The search looks among 13 crystals of space group Amm2 for one with a density of 13.5 g/cm³, to within 0.3 g/cm³. Candidates are calculated one after the other with PBE in VASP.

For each candidate, the mean atomic mass is already known:

| candidate | mean atomic mass (u) |
|---|---|
| HfN | 96.25 |
| InB3As4 | 55.87 |
| HfB5C2 | 32.07 |
| MgO | 20.15 |
| BaNaMg6 | 38.27 |
| ZrB4C | 24.41 |
| MoSi4 | 41.66 |
| BeCdO2 | 38.36 |
| BeSn2S3 | 57.10 |
| Al3Bi2O | 85.82 |
| TmAuB3 | 79.67 |
| Mo2C3 | 45.59 |
| Bi2CS3 | 87.69 |

For crystals of space group Amm2, earlier results suggest that the density is mostly higher where the mean atomic mass is higher. The choice of candidates follows this trend. Starting with BaNaMg6, the density comes out at 2.2 g/cm³. The result is below the target. The next candidate, HfN, has a higher mean atomic mass of 96.25 u and gives 13.3 g/cm³. With this result the target is met, and the search among the crystals is complete.